# Finding the pressure at which BAs (zinc blende) reaches a target change in volume per atom

We sought the pressure at which the change in volume per atom of BAs (zinc blende) reaches −3.20 %, within 0.20 %, using PBEsol calculations in Quantum ESPRESSO. Runs can be carried out only at 2.5, 5, 7.5 and 10 GPa, with no intermediate settings.

At 2.5 GPa, the initial run returns −1.69 %. With the first run placed at one end of the range of settings and its result too high, all remaining candidates lie on a single side. Among them, 7.5 GPa comes next, and it gives −4.70 %. The linear estimate based on the last two runs is about 5.0 GPa, and the closest setting that can be used, 5 GPa, gives −3.26 %. The target is met at 5 GPa, where we obtain −3.26 %, after a total of three runs.